The strain along [0001] under uniaxial stress at which the transverse strain of MgGeN2 (P3m1) reaches 0.208 %, within 0.030 %, is sought by calculations with PET-OMat-S in UPET. The available settings are limited to -1.6, -0.8, +0.8 and +1.6 %.

A value of -0.108 % results from the initial run at +0.8 %. Because a crystal that is stretched in one direction usually shrinks across it, and the value so far is too low, the search was moved to -1.6 %. A value of 0.301 % was found. A straight line through the last two runs reaches the target at about -1.05 %. The nearest available setting, -0.8 %, gives 0.142 %. Between the adjacent settings -1.6 % and -0.8 % the result passes 0.208 %, but neither run is within the tolerance. The search therefore ends with no setting found. 0.142 %, for -0.8 %, is the closest value, and a straight line between the two results reaches 0.208 % at about -1.13 %.